Target: Young's modulus of 350.45 GPa, within 10.00 GPa, among 13 crystals that contain aluminium. Method PET-OMAD-S, program UPET, one candidate per run. Earlier calculations give the volume per atom of all candidates. They are collected in the following table.

| candidate | structure | volume per atom (Å³) |
|---|---|---|
| Al4AuPd | R-3m | 17.52 |
| Al4Ga3As2P5 | R3m | 21.01 |
| YSc2AlN4 | P4/mmm | 11.47 |
| Al2GaAs2N | P3m1 | 18.24 |
| YAlN2 | R3m | 14.11 |
| GaAlP2 | I-42d | 20.29 |
| Al3In | Cu3Au type | 18.62 |
| Al3Ga2BSb6 | P3m1 | 26.97 |
| Al4C3 | R-3m | 11.49 |
| Zr3Hf3Al6C10 | P-3m1 | 11.88 |
| TiAlN | I-4m2 | 11.62 |
| Al6Ga4In2As3P9 | P1 | 21.72 |
| Al2In3SbAs4 | Cm | 27.20 |

For crystals that contain aluminium, a larger volume per atom has mostly been found together with a lower Young's modulus in earlier results. The next candidate was selected on this basis. First run, GaAlP2: Young's modulus 111.15 GPa. To raise the value, YSc2AlN4 is calculated (volume per atom 11.47 Å³, smaller): 340.60 GPa. This result meets the target of 350.45 GPa, so the crystal sought has been found, after two runs.